### Finding the pressure that gives HgS (rock salt) a set change in volume per atom

The pressure is sought at which the change in volume per atom of HgS (rock salt) comes to −4.9 % (tolerance 0.3 %). Method: PBE in GPAW. The calculations can be run at 2, 4, 6 and 8 GPa and at no other setting.

The run at 8 GPa comes out at −9.0 %. With the extreme setting the value is too low, which leaves settings on one side only. 6 GPa comes next and gives −7.1 %. Drawing a straight line through the last two results gives roughly 3.7 GPa. The closest setting, 4 GPa, yields −5.1 %. The target of −4.9 % is met within the tolerance, and the search stops here.